# The biaxial strain in the (001) plane at which Hf2N (rutile) attains a given density

The question is at which biaxial strain in the (001) plane the density of Hf2N (rutile) reaches 12.83 g/cm³, within 0.04 g/cm³. Calculations with PBEsol in GPAW answer it. Runs could be performed at 0, +1.2, +2.4 and +3.6 % and at no other settings.

At +1.2 %, the first run yields 13.31 g/cm³. The value so far is too high. Since stretching a crystal usually lowers its density, the next setting is +3.6 %, which gives 12.84 g/cm³. This is close enough to the target, and two runs suffice.